Which of 12 films that contain germanium has an electron affinity of 2.274 eV, within 0.050 eV? The electron affinity is calculated with PBEsol in GPAW, one candidate at a time. The mean nearest-neighbour distance of every candidate has been calculated before. These values appear in the table.

```
candidate          crystal structure                              film  mean nearest-neighbour distance (Å)
AuGe2SbTe5(11-20)               P3m1                             4.2 Å                                 2.69
Si3GeF(010)                        –  13 Å, H-capped, F at the surface                                 2.09
Al4GeO8(001)                    C2/m                             7.6 Å                                 1.79
BeGeAs2(11-20)                  P3m1                             9.5 Å                                 2.27
Si6Ge3C(010)                      Cm                             7.5 Å                                 2.19
Ge5Te4S(010)                      Cm                             8.2 Å                                 2.67
Ca4SiGe(101)                  P4/mmm                            16.4 Å                                 3.07
GeSnTeS(11-20)                   R3m                             4.1 Å                                 2.56
HfGeTe4(110)                  Cmc2_1                             3.8 Å                                 2.68
ScAuGe(11-20)                 P6_3mc                             8.6 Å                                 2.60
LiGaGe(11-20)                 P6_3mc                             4.2 Å                                 2.54
Si4GeC(11-20)                   P3m1                             3.6 Å                                 2.06
```

For films that contain germanium, mean nearest-neighbour distance and electron affinity mostly move in opposite directions in earlier results. A larger mean nearest-neighbour distance thus points to a smaller electron affinity. This rule is limited to films that contain germanium. We start with Si3GeF(010), which gives 6.437 eV. Above target. We move to a larger mean nearest-neighbour distance and calculate Ca4SiGe(101), at 3.07 Å. This gives 2.293 eV. This crystal is the one we were looking for. The search ends after two runs.